What share of S replaced by Se gives NaInS2 (R-3m) a band gap of 0.997 eV, within 0.040 eV? LDA calculations in GPAW 26.7.0 provide the answer. Calculations are available only at 0, 25, 75 and 100 %.

The search starts at 25 %, which gives 1.311 eV.

The value is too high. With one run the direction is unknown, so a second is made at 0 %, giving 1.697 eV.

Wrong direction: the next run, at 100 % on the other side, gives 0.922 eV.

With the target bracketed by 25 % and 100 %, the next run, at 75 %, gives 1.011 eV.

The search therefore ends, since the result is within the tolerance.

Interpolation between the runs puts exactly 0.997 eV at about 78.9 %.

The complete set of runs, in chronological order, is given in the table.

| share replaced (%) | band gap (eV) |
|---|---|
| 25 | 1.311 |
| 0 | 1.697 |
| 100 | 0.922 |
| 75 | 1.011 |